We want to find, among 8 crystals of space group P3m1 that contain sulfur, one with a maximum zone-centre phonon frequency without LO shift of 720 cm⁻¹, give or take 10 cm⁻¹. I calculate the maximum zone-centre phonon frequency without LO shift with PBE in GPAW 26.7.0 for one candidate after the other.

Here is the bulk modulus of each candidate, as known from earlier calculations:

<table>
<tr><th>candidate</th><th>bulk modulus (GPa)</th></tr>
<tr><td>ZnBeS2</td><td>79</td></tr>
<tr><td>ZnHgS2</td><td>58</td></tr>
<tr><td>BeCd2SeS2</td><td>56</td></tr>
<tr><td>ZnCd2SeS2</td><td>54</td></tr>
<tr><td>Al2CS</td><td>87</td></tr>
<tr><td>Hg2SeS</td><td>46</td></tr>
<tr><td>LiGaS2</td><td>38</td></tr>
<tr><td>Cd3TeSeS</td><td>43</td></tr>
</table>

In earlier results for crystals of space group P3m1 that contain sulfur, the ones with a higher bulk modulus were mostly also the ones with a higher maximum zone-centre phonon frequency without LO shift, and that guided the order of the search. I started with ZnCd2SeS2, which gave 304 cm⁻¹. Since the result is below the target, I moved to a higher bulk modulus and took Al2CS (87 GPa), which gave 717 cm⁻¹. Since that is close enough to 720 cm⁻¹, this crystal is the one the search was meant to find, and the search ends after two runs.